Runs with PBEsol in CP2K determine at which biaxial strain in the (0001) plane the minimum direct gap of Zr2Hf2SnS10 (P-3m1) comes to 1.36 eV, within 0.01 eV. All structures had been relaxed with PBE+D3(BJ) before these calculations. Results can be obtained for -0.75, 0, +0.75 and +1.5 %, but not for intermediate or other settings.

A first run at 0 % gives 1.42 eV. This is too high, and one run does not show which way to go. A second run at -0.75 % gives 1.48 eV. Fitting a straight line to the last two runs puts the target near +0.75 %. At +0.75 %, the nearest available setting, the result is 1.36 eV. With the target of 1.36 eV met within tolerance, no further run is needed. The search took three runs.